This section determines the share of Se replaced by S at which ZrHfTe2Se2 (single layer) has a film height of 3.72 Å, to within 0.01 Å, using PBEsol calculations in the unnamed code. Only a fixed set of settings could be run, namely 0, 25, 50, 75 and 100 %.

I began at 0 %, which gave 3.70 Å. Since the first result, taken at the outermost setting, was too low, only one direction was left to explore. The next run used 25 % and returned 3.72 Å. This is within the tolerance, so the search ended there after two runs.